Among 11 crystals of space group P-62m that contain nitrogen, one with a volume per atom of 10.467 Å³ within 0.060 Å³ is sought. Each candidate is calculated separately using PET-OMAD-S in UPET. The table lists the mean atomic mass of the candidates, which is already available.

| candidate | mean atomic mass (u) |
|---|---|
| Nb2RuN3 | 54.8 |
| Nb2VN3 | 46.5 |
| Hf3S3N2 | 82.5 |
| NbVN2 | 43.0 |
| Zr2HfTa3N6 | 82.3 |
| NbN | 53.5 |
| TaNb2N3 | 68.1 |
| ZrHf2Ta3N6 | 89.6 |
| Ta2WN3 | 98.0 |
| TaNb3V2N6 | 53.8 |
| Ta4Ru2C3N3 | 83.7 |

The choice was guided by earlier results for crystals of space group P-62m that contain nitrogen, in which a higher mean atomic mass mostly comes with a larger volume per atom.

The search begins with TaNb3V2N6, which gives 9.957 Å³. The result is too low, so a crystal with a higher mean atomic mass is chosen next: Nb2RuN3, with 54.8 u. It gives 10.234 Å³. Because the result is too low, TaNb2N3 is calculated next, as its mean atomic mass of 68.1 u is higher. It gives 10.444 Å³. The search ends here, as this crystal fits the target. In total, three runs were made.